Determination of the pressure that sets the lattice parameter b of CdH6C2 (P2_1/c)

This search looks for the pressure that gives CdH6C2 (P2_1/c) a lattice parameter b of 7.13 Å, allowing 0.02 Å. All runs are done in the unnamed plane-wave code with HSE06+D3(BJ). The settings at which a run can be performed are 0, 2, 4 and 6 GPa, and no intermediate values are available.

Run 1 is made at 0 GPa. Result: 7.54 Å. With the result too high, the search turns to the side indicated by physics: pressure usually shortens the lattice parameters. Accordingly, 2 GPa is run next and returns 7.31 Å. A straight line through the last two runs reaches the target at about 3.6 GPa. The nearest available setting is 4 GPa, which gives 7.20 Å. Fitting a straight line to the last two results puts the target near 5.3 GPa. The run is made at 6 GPa, the nearest available setting, and gives 7.12 Å. This is within the tolerance of the target, and the search stops after four runs.